**Finding the pressure that gives SiH9C3Cl (P2_1/m) a wanted minimum direct gap**

Question: at what pressure is the minimum direct gap of SiH9C3Cl (P2_1/m) equal to 6.52 eV, within 0.02 eV? Method: r2SCAN+rVV10 calculations with the unnamed code. The choice is limited to 0, 0.5, 1 and 1.5 GPa, the only settings at which runs can be made.

Start with 0 GPa: the result is 6.38 eV. The first result, taken at an end of the range, was too low. That leaves settings on one side only, so we go on with 1 GPa, which yields 6.61 eV.

A straight line through the last two runs reaches the target at about 0.61 GPa. The nearest available setting is 0.5 GPa, which gives 6.51 eV. That is close enough to 6.52 eV, so we stop.